We look for the strain along [0001] under uniaxial stress at which Si2Ge (P3m1) has a minimum direct gap of 1.59 eV. A difference of 0.01 eV is allowed. The runs use G0W0@PBE in ABINIT. Before these calculations, all structures had been relaxed with PBEsol. The choice is limited to -1, 0, +1 and +2 %. A run at a setting in between is not possible.

The first setting is 0 %. It gives 1.74 eV.

Too high. With only one point, the direction is unclear. A run at −1 % gives 1.59 eV. The value matches 1.59 eV within the tolerance, and no further run is needed.